Finding the pressure that gives AlGa5PN5 (P3m1) its target lattice parameter a

The question for AlGa5PN5 (P3m1) is at which pressure its lattice parameter a reaches 3.19 Å, within 0.01 Å. We answer it with PET-OMAD-S calculations in UPET. The choice is restricted to the settings we can actually run, which are 0, 4, 8 and 16 GPa.

At 0 GPa, the first result is 3.25 Å. So far the result is too high. We know that pressure usually shortens the lattice parameters, so that points to 4 GPa as the next setting. It gives 3.22 Å. A straight line through the last two runs reaches the target at about 8.0 GPa. The nearest available setting is 8 GPa, which gives 3.19 Å. The search ends here, since this is within the tolerance. Total: three runs.